**Matching a desired density within crystals of three elements**

The aim is to identify, from 13 crystals of three elements, a crystal whose density equals 7.155 g/cm³ with a tolerance of 0.400 g/cm³. Candidates are calculated one after another with HSE06 in the unnamed code.

Each candidate is listed below together with its mean atomic mass, which is known beforehand.

```
candidate,structure,mean atomic mass (u)
ZnGeO3,R3c,37.20
SnPb3Te4,C2/m,156.34
VW2N3,R32,76.77
TiMoSi4,C2/m,42.69
Ta7NbN8,P-6m2,91.98
Ba3SrO8,Immm,52.30
NaAlTe2,I-42d,76.29
BiVO4,I4_1/amd,53.99
ZrTa8Nb,P-1,163.17
ScHfSn,P4/nmm,114.05
Mn3CuO4,Fmmm,36.54
ZnGeSb2,I-42d,95.38
V3WSi2,Fmm2,65.47
```

The choice of candidates is guided by the observation, from earlier results for crystals of three elements, that a higher mean atomic mass tends to coincide with a higher density.

The first candidate, NaAlTe2, gives a density of 3.723 g/cm³. Since the result lies below the target, the next candidate should have a higher mean atomic mass. The choice is ScHfSn (114.05 u), giving 8.091 g/cm³. Joining the two most recent results with a straight line indicates a mean atomic mass of roughly 105.96 u. ZnGeSb2, at 95.38 u, is the closest remaining choice and returns 5.528 g/cm³. On the basis of the results obtained and the rule guiding the search, the sought crystal is expected to have a mean atomic mass between 95.38 u and 114.05 u. None of the remaining untested candidates falls within this interval, and the search therefore ends without a match after three runs. The closest result was obtained for ScHfSn, at 8.091 g/cm³.